A value of the pressure is sought for which Zr2HfTiO8 (P-4m2) has a mean nearest-neighbour distance of 2.0215 Å, within 0.0005 Å. The mean nearest-neighbour distance is calculated with r2SCAN using the unnamed plane-wave code. Only the settings 0, 4, 8 and 16 GPa can be used for runs.

Starting at 8 GPa, the calculation yields 2.0190 Å. A value that is too low has been obtained up to this point. Given that pressure usually brings the atoms closer together, the next run is made at 4 GPa. The result is 2.0214 Å. The target of 2.0215 Å is thus reached within the tolerance, and the search ends here.